### Search among crystals that contain lead for a wanted band gap

Calculations with revPBE in SIESTA were run one candidate at a time to find which of 12 crystals that contain lead had a band gap of 2.09 eV, within 0.10 eV.

The table below gives the volume per atom for each candidate, taken from calculations made earlier.

```
candidate,structure,volume per atom (Å³)
CaPb3,Cu3Au type,32.191
SrTiSnPbO6,F-43m,13.483
CdPbSe2,R-3m,27.714
TiPbS3,cubic perovskite,22.377
Ti2SnPb3O9,Cmmm,13.394
TiSnPb2O6,Fm-3m,13.603
ZrHfTiPb3O9,P3m1,14.344
LaPb3,Cu3Au type,32.435
PbTiO3,R32,14.264
Ba2Ti3PbO9,P3m1,13.678
Zr2SnPbO6,P4/mmm,14.809
Hf2SnPbO6,P4/mmm,14.529
```

For crystals that contain lead, earlier results had shown that the volume per atom and the band gap mostly moved in opposite directions, with a larger volume per atom giving a smaller band gap. We relied on this when choosing.

CaPb3 was taken first, and its band gap came out at 0.00 eV.

Since the value was too low, the next candidate had a smaller volume per atom. This was Zr2SnPbO6, with a volume per atom of 14.809 Å³, and it gave 2.10 eV.

With this result close enough to 2.09 eV, the search among the crystals was complete.